# Selecting from crystals that contain gallium by band gap

Which of 12 crystals that contain gallium has a band gap of 1.500 eV within 0.060 eV? Band gap is calculated one candidate at a time with revTPSS in VASP. Before these calculations, all structures were relaxed with PBEsol.

Mean atomic mass, already known, for each candidate:

```
candidate        structure  mean atomic mass (u)
AlGa2SbAs2            Imm2                  73.0
AlGa2P3               Imm2                  43.2
Mn2Ga5              P4/mbm                  65.5
AgGaS2               I-42d                  60.4
Al2GaP3               P3m1                  36.1
Ga2In2Bi3Sb             Pm                 139.7
GaN               wurtzite                  41.9
Y2AlGaN4               R3m                  41.3
Ga2InSb3                R3                 103.3
AlGa2Cu3O6            C2/m                  37.8
La2Al3Ga3Pd2Pt2      P-3m1                  97.6
Ga2InB2P5            I-4m2                  43.1
```

In earlier results for crystals that contain gallium, mean atomic masses and band gaps mostly move in opposite directions: a higher mean atomic mass usually means a smaller band gap. This guides the choice.

The first candidate, La2Al3Ga3Pd2Pt2, gives 0.000 eV.

Below the target, so a lower mean atomic mass is tried next. Al2GaP3, at 36.1 u, gives 1.515 eV.

Match found after two runs: this crystal meets 1.500 eV within tolerance.